For TiSi3O8 (P3m1), the share of Si replaced by Sn is sought at which the lattice parameter c equals 9.78 Å within a tolerance of 0.05 Å. The calculations use PBEsol in VASP. At settings other than 0, 33.3, 66.7 and 100 %, no runs could be done.

The first run, at 0 %, gives 8.98 Å. At the outermost setting the first result falls short of the target. The remaining candidates all lie on one side of it, so 33.3 % follows, with the result 9.25 Å.

A straight line fitted through the two latest points meets the target near 99 %. The closest setting available, 100 %, yields 10.06 Å. A straight line through the last two runs reaches the target at about 77 %. The nearest available setting is 66.7 %, which gives 9.77 Å. This lies within the tolerance, and the search ends after four runs.